Question: at what biaxial strain in the (0001) plane is the mean nearest-neighbour distance of AlInBiP (R3m) equal to 2.4477 Å, within 0.0020 Å? Method: LDA calculations with CP2K 2026.2. Only the settings -4.5, -3, -1.5 and 0 % are available for runs.

A first run at 0 % gives 2.4834 Å. The current value is too high. Since stretching a crystal usually moves its atoms apart, we choose -1.5 %, and the result is 2.4707 Å. Draw a straight line through the last two results: it hits the target near -4.2 %. The nearest setting we can use is -4.5 %, and it gives 2.4467 Å. This is within the tolerance, so the search stops here.